Among 9 crystals of four elements, which one has a minimum direct gap of 1.999 eV, to within 0.090 eV? Candidates are calculated one after the other with LDA in VASP.

For all candidates, the formation energy has already been calculated. The values are collected below.

<table>
<tr><th>candidate</th><th>structure</th><th>formation energy (eV/atom)</th></tr>
<tr><td>TaNbIn2O8</td><td>I-4m2</td><td>-2.366</td></tr>
<tr><td>Ga3SbAsP</td><td>Imm2</td><td>-0.235</td></tr>
<tr><td>CaCdSn2O4</td><td>Pm</td><td>-1.836</td></tr>
<tr><td>AlGa2InS6</td><td>R3</td><td>-0.791</td></tr>
<tr><td>LuHf2NbO8</td><td>Cmm2</td><td>-3.688</td></tr>
<tr><td>Mg2ZnSeS2</td><td>Cm</td><td>-1.201</td></tr>
<tr><td>MgCd2HgTe4</td><td>Pm</td><td>-0.418</td></tr>
<tr><td>MgCdSn2O4</td><td>P4mm</td><td>-1.693</td></tr>
<tr><td>ScAl2GaN4</td><td>P3m1</td><td>-1.496</td></tr>
</table>

In earlier results for crystals of four elements, those with a higher formation energy have mostly shown a smaller minimum direct gap. The search makes use of this relation when selecting candidates. Ga3SbAsP is taken as the first candidate. The calculated minimum direct gap is 0.295 eV. This is too low, so a crystal with a lower formation energy is chosen next: CaCdSn2O4, with a formation energy of -1.836 eV/atom. It gives 1.392 eV. A linear estimate from the two most recent results puts the target near a formation energy of -2.722 eV/atom. The nearest remaining candidate is TaNbIn2O8 (-2.366 eV/atom), which yields 2.672 eV. The search ends without a match. Based on the results so far and the rule that guided the search, the wanted crystal should have a formation energy between -2.366 eV/atom and -1.836 eV/atom, but none of the remaining candidates falls in that interval. After three runs, the closest result was that of CaCdSn2O4, at 1.392 eV.